Looking through crystals of space group Pmm2 that contain carbon for the right density

My goal was to find, among 12 crystals of space group Pmm2 that contain carbon, one whose density comes to 8.472 g/cm³ within 0.200 g/cm³. I ran LDA calculations in VASP 6.6.1 for one candidate at a time.

The table below gives the mean atomic mass of each candidate, known before the search.

```
candidate  mean atomic mass (u)
TaNbCN                       75
TaNbSiC                      78
Nb2CN                        53
TaSiC2                       58
NbCrSiC                      46
W2SiC                       102
NbVCN                        42
NbWSiC                       79
VWC2                         65
HfSiC2                       58
NbMoSiC                      57
Ta2SiC                      100
```

Among crystals of space group Pmm2 that contain carbon, a higher mean atomic mass has mostly gone with a higher density in earlier results. I let that steer which candidate to try.

For TaNbSiC, my first calculation, I got 9.290 g/cm³.

The result exceeded the target, and a candidate with a lower mean atomic mass was chosen, TaNbCN at 75 u. This gave 11.424 g/cm³.

The result for TaNbCN moved away from the target, against the rule of thumb, so the mean atomic mass clearly isn't all that counts. I carried on with the search. With the result too high, Nb2CN is chosen next for its lower mean atomic mass of 53 u. It gives 8.006 g/cm³.

Following a straight line through the last two results, the target lies at a mean atomic mass of about 56 u. The nearest crystal left is NbMoSiC (57 u), and its result was 7.226 g/cm³.

This didn't follow the rule: NbMoSiC took me further from the target. Evidently mean atomic mass doesn't decide everything, so I continued. As the last result was too low, the search moved to a higher mean atomic mass and took VWC2 (65 u), giving 11.237 g/cm³.

That was too high. I tried TaSiC2 next, with a mean atomic mass of 58 u, which is lower, and found 8.597 g/cm³.

That makes this the crystal I was after, matching 8.472 g/cm³ closely enough.